Among 11 crystals that contain aluminium, we look for a band gap of 5.27 eV. Anything within 0.20 eV will do. The band gap comes from r2SCAN calculations in VASP, done for one candidate after another.

The table below lists the mean atomic mass of each candidate. These values are already known.

| candidate | mean atomic mass (u) |
|---|---|
| AlGa2N3 (R3) | 34.74 |
| Al2GaSb3 (Cc) | 81.49 |
| Al2InAsN2 (P3m1) | 45.29 |
| YAl3O6 (C2/m) | 26.58 |
| Ta2AlC (R-3m) | 100.22 |
| AlGaAsN (Pmm2) | 46.41 |
| Al6MoO12 (R-3) | 23.68 |
| AlIn3As2P2 (Amm2) | 72.90 |
| AlAg (P2_1/m) | 67.43 |
| LuYAl2O6 (I-42m) | 41.38 |
| La3Ti2AlO9 (P4/mmm) | 45.56 |

Here a rule from crystals that contain aluminium helps. As the mean atomic mass goes up, the band gap mostly goes down in these crystals. We choose accordingly. Our first calculation is for LuYAl2O6. It gives 4.35 eV. To bring the value up, the next candidate has a lower mean atomic mass: YAl3O6 (26.58 u). The result is 5.33 eV. This is close enough. YAl3O6, with 5.33 eV, meets the target. We needed two runs.